Calculations with PBE in SIESTA are used to identify which of 9 films that contain selenium has an ionisation energy of 4.76 eV, within 0.06 eV. The candidates are treated one at a time. Prior to these calculations, all structures were relaxed with PBEsol.

The band gap of each candidate is known from earlier calculations and is listed below.

```
candidate,crystal structure,film,band gap (eV)
LiGaSeS(100),Pmn2_1,9.7 Å,2.09
SnSe(110),rock salt,8.4 Å,0.70
PdPtSe4(010),P2_1/c,8.9 Å,0.30
Be3HgSe2S2(11-20),R3m,3.6 Å,2.95
SnPb4Se5(100),I4/mmm,8.6 Å,0.82
Zn2HgTe2Se(11-20),P3m1,4.3 Å,2.33
Zn3Hg2SeS4(11-20),R3m,5.9 Å,2.21
LiAsSe2(010),Cc,5.4 Å,0.99
Pb4Se3S(110),P4/mmm,15.1 Å,0.72
```

Earlier results for films that contain selenium show that those with a larger band gap mostly have a higher ionisation energy. This guides the choice of candidates.

The search begins with LiGaSeS(100), which gives 5.59 eV. This is too high, so a crystal with a smaller band gap is taken next: LiAsSe2(010), whose band gap is 0.99 eV. It gives 5.21 eV. With the value too high, PdPtSe4(010) is chosen next for its smaller band gap of 0.30 eV. Its result is 4.73 eV. Having reached the target after three runs, the search ends with this crystal.